Among 15 crystals of three elements, we want one whose bulk modulus is 57.3 GPa, within 6.0 GPa. The bulk modulus is calculated for each candidate in turn, with MACE-MPA-0+D3(BJ) in MACE 0.3.16.

Earlier calculations give the following volume per atom for each candidate.

```
candidate  structure  volume per atom (Å³)
Al5GaN6         P31m                  10.6
Ca3GeO         Pm-3m                  21.1
YNbO4           P2_1                  12.2
Hf2SeS3           Cm                  22.1
In8Se5S3          Cm                  29.2
MgGeN2          P3m1                  12.2
ScAl5N6          R32                  10.2
In2TeSe         P3m1                  32.5
Zn5TeC2        P-62m                  16.7
CaSO4          F-43m                  25.4
GeSnSe4         C2/m                  23.5
LiAgCl2       P4/mmm                  19.5
MgCdCl4         P2/c                  23.1
ZrPtS4          P3m1                  20.6
Ba2Cu2O3        C2/m                  21.2
```

Earlier work on crystals of three elements gives a useful rule of thumb: larger volume per atom, mostly lower bulk modulus. That is what steers the next pick.

1. Our first run is on GeSnSe4, which gives 28.7 GPa.
2. Below target, so on to ZrPtS4, where the volume per atom is smaller (20.6 Å³). It gives 48.7 GPa.
3. From the last two runs, a linear estimate suggests a volume per atom near 19.4 Å³. LiAgCl2 is closest among the rest at 19.5 Å³, and it comes out at 40.0 GPa.
4. That went the wrong way. LiAgCl2 does not follow the rule of thumb, which tells us volume per atom is not all that counts. On with the search. Since the value is too low, we try Zn5TeC2, which has a smaller volume per atom of 16.7 Å³. Result: 60.9 GPa.

So this is the one, and the search ends here.